YSc2InN4 (I-4m2): matching a target transverse strain through the strain along [110] under uniaxial stress

Our goal was a transverse strain of −0.167 %, within 0.040 %, for YSc2InN4 (I-4m2). The question was which strain along [110] under uniaxial stress gave this, and we found out by calculation with PBEsol in VASP 6.6.1. We restricted ourselves to -1.6, -0.8, +0.8 and +1.6 %, because no calculations could be carried out at any other setting.

At −1.6 %, the first calculation gave 0.359 %. At this point the value was too high. We knew that a crystal that is stretched in one direction usually shrinks across it, so we chose +0.8 % as the next setting, on the side that this pointed to. It gave −0.174 %. This met the target of −0.167 % within the tolerance, so we stopped. If we interpolated between our runs, exactly −0.167 % would come at about +0.768 %.